Using the unnamed code and r2SCAN, a series of runs was performed on CdSe (zinc blende) to locate the thickness of a film with (110) faces at which its band gap equals 2.29 eV within 0.03 eV. Only the following settings can be computed: 4.4, 6.6, 8.8 and 11 Å.

The first run, at 11 Å, gives 1.65 eV. The value from the first run, taken at an end of the range, was too low. Since the search cannot go further in that direction, it proceeds to 6.6 Å, where the value is 1.87 eV. Since the last change was in the correct direction but insufficient, 4.4 Å is tried next and yields 2.28 eV. This value meets the target within the tolerance, and the search is therefore complete.